### Worked example: choosing from crystals that contain scandium by band gap

The task is to find, among 12 crystals that contain scandium, a crystal whose band gap is 2.54 eV within 0.10 eV. Each candidate is calculated in turn with WC, using FLEUR. The crystal structures had been relaxed beforehand with PBE.

For every candidate the mean atomic mass is known beforehand, as listed here.

```
candidate  structure  mean atomic mass (u)
ScAlBi2O6         R3                  58.6
ScCu2IN2       I-4m2                  54.5
Sc3TlC         Pm-3m                  70.3
CaSc2SnO6         R3                  34.5
LaScO3         P-3m1                  46.4
YSc4AlN6          Cm                  31.6
NaScO2      I4_1/amd                  25.0
NaScF4          R-3m                  24.0
Sc3InB         Pm-3m                  52.1
Sc2V2SiGe       P4mm                  48.8
ScIn3O6           R3                  48.5
YScIn2N4        Pmm2                  52.4
```

We are guided by earlier results for crystals that contain scandium: within this group, a higher mean atomic mass mostly goes with a smaller band gap.

The first candidate is YSc4AlN6, whose band gap comes out at 0.16 eV.

To bring the value up, we move to NaScF4, whose mean atomic mass of 24.0 u is lower. Its result is 6.11 eV.

Drawing a straight line through the two most recent results, we expect the target near a mean atomic mass of 28.6 u. The closest remaining candidate is NaScO2, at 25.0 u, which yields 3.45 eV.

After three runs, the position is as follows. The search rule and the values already obtained place the wanted mean atomic mass between 25.0 u and 31.6 u, yet no remaining candidate lies within those limits. The nearest we came was NaScO2, with 3.45 eV.